## Screening crystals of two elements for a target mean nearest-neighbour distance

The question addressed here is which of 11 crystals of two elements has a mean nearest-neighbour distance of 2.2209 Å, within 0.0300 Å. The mean nearest-neighbour distance is calculated with PET-OMat-S in UPET 0.3.1, one candidate at a time. The table below lists the candidates together with their mean atomic masses, which are already known.

```
candidate,structure,mean atomic mass (u)
PtRu2,CdI2 type,132.4
MnCo2,I4/mcm,57.6
BaPd5,P6/mmm,111.6
InBi,P4/nmm,161.9
In3Pd2,P-3m1,111.5
In3Cu,Cu3Au type,102.0
MgZr3,Cu3Au type,74.5
MgHg2,I4/mmm,141.8
MoSi,P2_13,62.0
Nb2Cu3,P4/nmm,75.3
FePd3,C2/m,93.8
```

Within crystals of two elements, earlier results show a larger mean nearest-neighbour distance mostly accompanying a higher mean atomic mass, which guides the selection.

The search begins with In3Pd2, which gives 2.7782 Å. As the value exceeds the target, the next candidate is chosen with a lower mean atomic mass. This is MnCo2 (57.6 u), which yields 2.2381 Å. Having reached the target after two runs, the search ends with this crystal.